Bismuth-doped crystals: looking for a suitable substitution energy

Here is the search for a substitution energy of 1.804 eV, within 0.200 eV, among 10 bismuth-doped crystals. The substitution energy was calculated for one candidate at a time, with PBE in Quantum ESPRESSO 7.5.

Earlier calculations already give us the change in volume per atom for every candidate, listed here:

```
candidate,crystal structure,defect,change in volume (%)
Cd2TeSe,P3m1,"Bi-doped, cell of 36 atoms",0.389
MgCu2Sn,P6_3/mmc,"Bi-doped, cell of 24 atoms",2.236
Cd4Hg2Se5S,P3m1,"Bi-doped, cell of 36 atoms",1.546
MgHfAl2O6,Imm2,"Bi-doped, cell of 40 atoms",2.976
CoNi2S4,I4_1/amd,"Bi-doped, cell of 28 atoms",8.677
Mg2SiSnN4,I-4,"Bi-doped, cell of 32 atoms",3.998
SnP,P-3m1,"Bi-doped, cell of 36 atoms",0.817
Si8GeSn,R3m,"Bi-doped, cell of 40 atoms",0.285
ZrTiPb2O6,P4mm,"Bi-doped, cell of 40 atoms",-0.311
Hf3TiO8,I-42m,"Bi-doped, cell of 24 atoms",3.888
```

Earlier results for bismuth-doped crystals show that those with a larger change in volume per atom mostly have a higher substitution energy, and I used that to guide the choice.

1. Bi-doped CoNi2S4 was calculated first and gave a substitution energy of 2.291 eV.
2. Since the result is above the target, I picked Bi-doped Mg2SiSnN4, whose change in volume per atom is smaller, at 3.998 %. It came out at 5.213 eV.
3. The result for Bi-doped Mg2SiSnN4 moved away from the target, against the rule of thumb, so the change in volume per atom is clearly not all that counts. Being above the target, this pointed towards a smaller change in volume per atom, so I took Bi-doped Cd2TeSe next, with a change in volume per atom of 0.389 %, and got 1.826 eV.

This crystal fits the target, so no further candidates needed checking.